### The biaxial strain in its plane required for a chosen mean nearest-neighbour distance in Bi2Te3 (single layer)

At which biaxial strain in its plane does the mean nearest-neighbour distance of Bi2Te3 (single layer) come to 3.112 Å, to within 0.001 Å? We answer this question with r2SCAN calculations in the unnamed code. The admissible settings for a run are 0, +0.75, +1.5 and +2.25 %. No other values can be treated.

The first run, at 0 %, gives 3.105 Å. Because stretching a crystal usually moves its atoms apart, a result that is too low tells us on which side of the current setting to look. The next run uses +1.5 % and yields 3.119 Å.

A linear estimate from the last two results places the target near +0.75 %. We therefore run at +0.75 %, the nearest setting available, and obtain 3.112 Å. The result is within the tolerance, so the target of 3.112 Å is met and no further runs are needed.